Which of these 10 crystals that contain silicon has a minimum direct gap of 1.609 eV, give or take 0.200 eV? We work through them one by one with G0W0@PBEsol runs in VASP. Before these calculations, all structures had been relaxed with PBE. The mean atomic mass of each candidate is already known:

```
candidate          mean atomic mass (u)
InAgSi2O6 (I-42m)                  37.5
SiC (wurtzite)                     20.0
Si3SnC4 (P3m1)                     31.4
HfSi2GeN4O2 (P1)                   39.5
Si2SnO6 (C2)                       30.1
CdSiO3 (R-3c)                      37.7
HfSiC2 (P6_3mc)                    57.6
Si5Ge (P3m1)                       35.5
MgSiO3 (R32)                       20.1
SiO2 (rutile)                      20.0
```

Earlier work on crystals that contain silicon suggests a rule of thumb: where the mean atomic mass is higher, the minimum direct gap is mostly smaller. We follow it here.

Run 1 is HfSi2GeN4O2, and the minimum direct gap comes out as 5.335 eV. The last result is above the target, so the search moves to a higher mean atomic mass. HfSiC2, with 57.6 u, gives 1.505 eV. That settles it: this is the crystal we were looking for.